The goal is a mean nearest-neighbour distance of 2.379 Å for RhSi (P2_1/c), give or take 0.001 Å. The question is what biaxial strain in the (100) plane gets there. We use PET-OMAD-S calculations in UPET to find out. Runs were possible at a fixed set of settings only. These were -1.5, -1, -0.5 and 0 %.

At 0 %, the calculation gives 2.403 Å. It is known that stretching a crystal usually moves its atoms apart. With the value too high, the search turns to −0.5 %. The result there is 2.394 Å. A linear estimate puts the target at roughly −1.33 %. We try −1.5 %, the nearest setting, and get 2.378 Å. The value is within the tolerance. No further runs are needed.